Calculations with PBE0@PBE in GPAW are used to find at which biaxial strain in the (001) plane the minimum direct gap of Ge2SiN4 (Cc) equals 4.82 eV, within 0.03 eV. The calculations start from structures that had already been relaxed with PBEsol. Calculations are available only at -1.5, -0.75, 0, +0.75 and +1.5 %.

The search begins at 0 %, which gives 4.98 eV. That is too high. To find out which way the value moves, a second run is made at +0.75 %, and it gives 4.81 eV.

The target is reached within the tolerance, and the search finishes here. By interpolation between the runs, the setting for exactly 4.82 eV is about +0.706 %.